The task is to find the biaxial strain in the (0001) plane at which WMoS4 (P-6m2) has an in-plane stress of 2.6 GPa, to within 0.5 GPa. The calculations use PET-OMat-S+D3(BJ) in UPET 0.3.1. The choice of settings is limited to -2, -1, +1 and +2 %.

The search begins at −2 %, with a result of −5.8 GPa. The value so far is too low. Since more stretching needs more tensile stress, the next run uses −1 %. It gives −2.8 GPa. A straight line through the last two runs reaches the target at about +0.8 %. The nearest available setting is +1 %, which gives 2.6 GPa. This meets the target of 2.6 GPa within the tolerance, and the search stops.